## The pressure at which Sn2SeS3 (P3m1) reaches the wanted density

For Sn2SeS3 (P3m1), we want a density of 5.122 g/cm³ (within 0.010 g/cm³) and ask which pressure gives it. Calculations with PBE+D3(BJ) in the unnamed plane-wave code were used to find out. The calculations could be done at 0, 0.5, 1 and 1.5 GPa only.

We started at 0 GPa and got 4.897 g/cm³. Since pressure raises the density and our value was too low, it made sense to try 1 GPa next. That run gave 5.054 g/cm³. A straight line through the last two runs reaches the target at about 1.43 GPa. The nearest setting we can use is 1.5 GPa, and it gives 5.119 g/cm³. This is close enough to 5.122 g/cm³, and we are done after three runs.